Which of 14 crystals that contain germanium has a band gap of 5.575 eV, within 0.200 eV? The band gap is calculated with G0W0@PBEsol in VASP 6.6.1, one candidate at a time. The geometries are those obtained by relaxing each crystal with PBEsol.

Known values of the mean atomic mass for the candidates are listed here.

```
candidate              mean atomic mass (u)
SiGeO4 (P2_1/c)                       27.45
SiGe2 (C2/m)                          57.78
Si4GeSn (Imm2)                        50.61
ZrSi2GeO8 (P2/m)                      29.00
SiGe3O8 (R-3)                         31.16
Si2Ge (Imma)                          42.93
HfSi2GeO8 (Cmm2)                      36.27
SiGe (Cm)                             50.36
GeO2 (Fd-3m)                          34.88
ZrPtGe (half-Heusler)                119.64
HfNiGe (half-Heusler)                103.27
ZrHfGeSnO8 (Pm)                       49.09
Si2Ge (C2/m)                          42.93
SiGe2SnO8 (P2/m)                      35.00
```

For crystals that contain germanium, earlier results link mean atomic mass and band gap: where the mean atomic mass is higher, the band gap is mostly smaller. This trend guides the choice. The calculation for Si2Ge (C2/m), the first candidate, gives 0.962 eV. The result is too low. With a lower mean atomic mass of 29.00 u, ZrSi2GeO8 is next and gives 3.464 eV. The value falls short of the target. A crystal with a lower mean atomic mass is next, SiGeO4 with 27.45 u, and it gives 5.513 eV. This is the crystal sought. It was found after three runs.